Selecting from crystals that contain yttrium by c-axis product of resistivity and mean free path

Among 10 crystals that contain yttrium, one with a c-axis product of resistivity and mean free path of 16.81 ×10⁻¹⁶ Ω m² is sought. The tolerance is 0.60 ×10⁻¹⁶ Ω m². Candidates are calculated one after another with PBEsol in the unnamed plane-wave code.

For each candidate, the volume per atom is already known from previous calculations. The table collects these values.

```
candidate,volume per atom (Å³)
YAg2B2C (I4/mmm),13.352
YTiGa (P4/nmm),20.947
Y3Mg2Al (P-3m1),25.022
YTiSn (P4/nmm),23.276
Y2Si (R-3m),28.599
YSi2 (I4/mmm),20.831
YRu2Si2 (I4/mmm),16.261
YOs2Si2 (I4/mmm),16.405
YCu5 (P6/mmm),14.274
YGaAu (P6_3/mmc),20.164
```

The choice of candidates is guided by earlier results. For crystals that contain yttrium, those with a larger volume per atom mostly have a larger c-axis product of resistivity and mean free path.

1. The first run is for YOs2Si2. It gives 8.70 ×10⁻¹⁶ Ω m².
2. The target is higher than this. A larger volume per atom is needed. YGaAu, with 20.164 Å³, yields 7.57 ×10⁻¹⁶ Ω m².
3. YGaAu does not follow the rule of thumb. Its result lies further from the target. Clearly the volume per atom is not the whole story, and the search continues. Since the value is too low, the next candidate is Y3Mg2Al, with a larger volume per atom of 25.022 Å³. Its result is 16.95 ×10⁻¹⁶ Ω m².

The tolerance is met. The search ends after three runs.